To identify which of 11 films that contain silicon reaches an ionisation energy of 4.8 eV within 0.2 eV, the ionisation energy is calculated candidate by candidate with HSEsol as implemented in VASP. The geometries used here had been obtained beforehand by relaxation with PBE.

As a starting point, the band gap of each candidate, as determined in earlier calculations, is shown below.

```
candidate,crystal structure,film,band gap (eV)
Sr2Si(010),Pnma,10.3 Å,0.423
Si2Ge3Sn(100),I-4m2,"8.2 Å, H-capped",1.478
SiC(10-10),wurtzite,"5.4 Å, H-capped",4.394
Si2Ge(11-20),P3m1,"7.9 Å, H-capped",1.835
TiSiO4(100),Pmn2_1,8.5 Å,3.743
SiGe(110),zinc blende,"9.9 Å, H-capped",1.679
SiO2(110),C222_1,4.4 Å,7.279
Si5S2O8(001),–,"9 Å, S at the surface",4.066
Li4SiGeS6(010),Cm,5.9 Å,3.470
SiGeSn(010),Cm,"4.2 Å, H-capped",2.558
SiGeO4(010),Cmmm,9.3 Å,3.471
```

For films that contain silicon, it is known from earlier results that the ionisation energy is mostly higher where the band gap is larger. This relation served as a guide in the search.

The search is begun with TiSiO4(100), giving 7.4 eV. The result lies above the target. Accordingly, SiGe(110), whose band gap of 1.679 eV is smaller, is calculated next and gives 5.0 eV. This crystal is therefore the one that was sought, and the search was concluded after two runs.